**Search over strain along [100] under uniaxial stress for a target volume per atom in MgZn4CdO6 (Cm)**

At which strain along [100] under uniaxial stress does the volume per atom of MgZn4CdO6 (Cm) reach 12.520 Å³, within 0.005 Å³? Calculations with r2SCAN in VASP answer this question. At present, runs can be set up at -1.5, -0.75, 0, +0.75 and +1.5 % only.

The search begins at +1.5 %, which gives 12.586 Å³.
So far the value is too high. Since stretching a crystal usually gives it more volume, the next setting lies on the side that corrects this, and +0.75 % gives 12.566 Å³.
From a linear estimate through the last two runs, the target lies at about −0.98 %. The closest setting, −0.75 %, gives 12.519 Å³.
Since the result falls within the tolerance of the target, the search ends.